Biaxial strain in the (0001) plane and the mean nearest-neighbour distance of Si2SnPbC2 (P3m1): locating a target value

Exercise: at which biaxial strain in the (0001) plane does the mean nearest-neighbour distance of Si2SnPbC2 (P3m1) reach 2.132 Å, within 0.001 Å? We answer this with calculations using rev-vdW-DF2 in VASP. Only the following settings can be computed: -1.5, -0.75, 0, +0.75 and +1.5 %.

We start at 0 %. The result is 2.121 Å. The value so far is too low. We know that stretching a crystal usually moves its atoms apart. So the next setting is +0.75 %, on the side this points to. It gives 2.129 Å. This is closer, but the target is not yet reached. We go further, to +1.5 %. There we get 2.134 Å. The settings +0.75 % and +1.5 % are neighbours. The target 2.132 Å lies between their results, but neither result is within the tolerance. The closest is +1.5 %, with 2.134 Å. A straight line between the two results reaches the target at about +1.20 %.

For reference, the runs are listed below in the order in which they were made.

```
strain (%)  mean nearest-neighbour distance (Å)
0                                         2.121
0.75                                      2.129
1.5                                       2.134
```